Runs with PBEsol in GPAW are used to find the share of Si replaced by Pb that brings the lattice parameter c of Si3GeSnC3 (Cm) to 5.7815 Å, within 0.0500 Å. The choice is limited to 0, 33.3, 66.7 and 100 %, since runs are possible only there.

A first run at 100 % yields 6.6984 Å.

At the first setting, which lies at one end of those available, the value is too high. It follows that the next candidate is 33.3 %. This run gives 6.1590 Å.

The step was in the right direction but too short. Going on to 0 % gives 5.7564 Å.

The search therefore ends, since the result is within the tolerance.

By interpolation, the value 5.7815 Å itself lies at about 2.1 %.